Screening of crystals of space group C2 for a chosen band gap

Which of 8 crystals of space group C2 has a band gap of 8.1 eV, within 0.3 eV? We calculate band gap for one candidate at a time, at the G0W0@PBE level with VASP. Prior to these calculations, the geometries were relaxed using PBEsol. For every candidate, mean atomic mass is known in advance:

| candidate | mean atomic mass (u) |
|---|---|
| TaNb3N4 | 64 |
| Si3CO8 | 19 |
| Ga2Cu2SeS3 | 55 |
| B3BiO6 | 34 |
| Si2SnO6 | 30 |
| Si3GeO8 | 24 |
| Zr2HfTiS4O4 | 50 |
| Pb2CO6 | 58 |

Earlier results for crystals of space group C2 indicate that those with a higher mean atomic mass mostly have a smaller band gap, which is used to guide the search.

The calculation for Pb2CO6 comes first and returns 0.6 eV. Since the value is too low, Si3CO8 is tried next, having a lower mean atomic mass of 19 u. It yields 8.9 eV. A straight line through the last two results puts the target at a mean atomic mass of about 23 u. Closest among those left is Si3GeO8 (24 u), which gives 8.1 eV. With this, the crystal sought is found after three runs.